At which share of N replaced by C does the lattice parameter a of TiNbN2 (P4/mmm) attain 3.1018 Å, within a tolerance of 0.0030 Å? This question is addressed by PBEsol calculations in VASP 6.6.1. The available runs are restricted to settings of 0, 25, 50, 75 and 100 %.

We begin at 75 %, which gives 3.0833 Å.

This value is too low, and since a single run does not indicate the direction of change, a second run is made at 50 %. It gives 3.0690 Å.

Since the previous step led away from the target, the next calculation is placed on the other side, at 100 %, yielding 3.1006 Å.

The result agrees with the target of 3.1018 Å within the tolerance, which concludes the search.